Target: a formation energy of -0.57 eV/atom ± 0.10 eV/atom, sought among 10 crystals of space group P4/mbm. Each candidate is a separate PBE calculation in Quantum ESPRESSO.

Values of mean nearest-neighbour distance from earlier calculations are listed for every candidate below.

```json
[
  {"candidate": "RbTlF4", "mean nearest-neighbour distance (Å)": 2.347},
  {"candidate": "Sr2Pb3", "mean nearest-neighbour distance (Å)": 3.277},
  {"candidate": "Hf2AlNi2", "mean nearest-neighbour distance (Å)": 2.598},
  {"candidate": "LiSc2Ga2", "mean nearest-neighbour distance (Å)": 2.727},
  {"candidate": "Sr2TiIrO6", "mean nearest-neighbour distance (Å)": 2.095},
  {"candidate": "Sr2TiSnO6", "mean nearest-neighbour distance (Å)": 2.126},
  {"candidate": "RbAlF4", "mean nearest-neighbour distance (Å)": 2.012},
  {"candidate": "Cs3NiF5", "mean nearest-neighbour distance (Å)": 2.364},
  {"candidate": "Rb3TiF7", "mean nearest-neighbour distance (Å)": 2.262},
  {"candidate": "Sr2ZrHfO6", "mean nearest-neighbour distance (Å)": 2.201}
]
```

For crystals of space group P4/mbm, earlier results link a larger mean nearest-neighbour distance to a higher formation energy in most cases, so candidates were chosen with this in mind.

The first candidate is RbTlF4, with a formation energy of -2.14 eV/atom. With the result too low, the next choice is LiSc2Ga2, which has a larger mean nearest-neighbour distance (2.727 Å). The calculation gives -0.45 eV/atom. Taking the last two results as points on a straight line places the target at a mean nearest-neighbour distance near 2.700 Å. With 2.598 Å, Hf2AlNi2 is the nearest remaining candidate. It gives -0.57 eV/atom. This crystal is therefore the one sought, and the search ends here.